Tuning the volume per atom of PdRuGe2 (Pmn2_1) through the biaxial strain in the (100) plane

The aim of this part of the work was to locate the biaxial strain in the (100) plane for which the volume per atom of PdRuGe2 (Pmn2_1) equals 15.670 Å³ within a tolerance of 0.020 Å³. The calculations were carried out with PBE in SIESTA. Since runs are possible only at -1.5, -0.75, 0, +0.75 and +1.5 %, the answer is restricted to these values.

At 0 %, the initial run gives 15.880 Å³. It is known that stretching a crystal usually gives it more volume. As the current result was too high, this pointed to −1.5 % as the next setting, and the run there gave 15.681 Å³. The result is thus within the tolerance, and the search concluded after two runs in total.